Searching among crystals that contain chlorine for a target refractive index

Which of 13 crystals that contain chlorine has a refractive index of 2.14, within 0.02? To answer this, candidates are calculated one after another with PBE in VASP.

For each candidate, the band gap was already available from earlier calculations:

```
candidate   structure  band gap (eV)
Na3LiBr3Cl        R3m          4.267
AlCuNCl          P3m1          1.952
BaSrCl2F2        Imma          5.678
KClO3             R3m          5.247
Ag2ClF         P4/mmm          0.337
LiCl         wurtzite          5.926
NaAgCl2        P4/mmm          1.359
Cs2BrCl        P4/mmm          4.469
NaAgCl2          R-3m          2.484
BaCl2        fluorite          5.426
CsCl        CsCl type          4.997
NaLiCl2        P4/mmm          5.428
PbClF        P6_3/mmc          3.530
```

Among crystals that contain chlorine, a larger band gap has mostly come with a lower refractive index in earlier results. The search used this to decide which candidate to try.

1. The first calculation, for Cs2BrCl, gives 1.68.
2. Because this is too low, we move to a smaller band gap and calculate NaAgCl2 (P4/mmm), whose band gap is 1.359 eV. This gives 1.93.
3. This is too low, so a crystal with a smaller band gap is next: Ag2ClF, whose band gap is 0.337 eV. It gives 2.15.

This crystal meets the target within the tolerance, which ended the search after three runs.